## Which pressure brings the change in volume per atom of ZnSiPbS4 (R3m) to a set value?

We look for the pressure that brings the change in volume per atom of ZnSiPbS4 (R3m) to −10.8 %, with a tolerance of 0.4 %. Each run uses optB88-vdW in CP2K. For this task, you pick your runs from 1.5, 3, 4.5 and 6 GPa and from nothing else.

Run one uses 3 GPa and returns −8.0 %. This lies too high. To learn which way the value moves, a second run at 1.5 GPa follows, giving −4.7 %. A straight line through the last two runs reaches the target at about 4.3 GPa. The nearest available setting is 4.5 GPa, which gives −10.6 %. With −10.6 % at 4.5 GPa, the target is met, and the search ends after three runs.

All runs from the steps above appear in the next table, in the order in which they were made.

\begin{tabular}{lr}
\hline
pressure (GPa) & change in volume (\%) \\
\hline
3 & -8.0 \\
1.5 & -4.7 \\
4.5 & -10.6 \\
\hline
\end{tabular}